Using PBE+D3 in SIESTA, we calculate the minimum direct gap of LaAlO3 (cubic perovskite) at several settings of the strain along [001] under uniaxial stress, looking for the one that gives 3.33 eV within 0.02 eV. Runs are available at -3, -2, -1 and 0 % and at no other settings.

To begin, we try 0 %. The result is 3.62 eV. The value from the first run, made at the end of the range, is too high. The remaining settings all lie on one side, so −2 % comes next. It yields 3.42 eV. Drawing a straight line through the last two results, we expect the target near −2.9 %. We run at −3 %, the closest setting we can use, and get 3.32 eV. This result is close enough to the target, so the search stops after three runs.